Which of 11 crystals of space group P3m1 that contain sulfur reaches a minimum direct gap of 0.242 eV, within 0.040 eV? To answer this, the minimum direct gap is computed with LDA in GPAW for one candidate at a time.

Each candidate's mean nearest-neighbour distance has been calculated before, and the table below summarizes these results.

```
candidate  mean nearest-neighbour distance (Å)
Cd2SeS                                    2.53
In4TeSe2S                                 2.64
In4SeS3                                   2.52
Ga4SeS3                                   2.36
Al4SeS3                                   2.33
SiSeS                                     2.36
ZrSeS                                     2.57
BeHgS2                                    2.18
Cd8SeS7                                   2.49
GaInSeS                                   2.47
W3MoSe6S2                                 2.47
```

Since, among crystals of space group P3m1 that contain sulfur, the minimum direct gap has mostly been smaller where the mean nearest-neighbour distance is larger, the workflow takes this into account when choosing the next candidate.

1. Beginning with Cd2SeS, the workflow obtains a minimum direct gap of 0.521 eV.
2. This is too high, so the next candidate should have a larger mean nearest-neighbour distance. The choice is ZrSeS, whose mean nearest-neighbour distance is 2.57 Å, and it gives 1.106 eV.
3. Contrary to the rule of thumb, ZrSeS lands further from the target, so the mean nearest-neighbour distance cannot be the only factor. The search goes on. With the last result too high, In4TeSe2S is chosen next for its larger mean nearest-neighbour distance of 2.64 Å. Its calculation gives 0.260 eV.

The result matches the target of 0.242 eV within the tolerance, so the search stops with this crystal.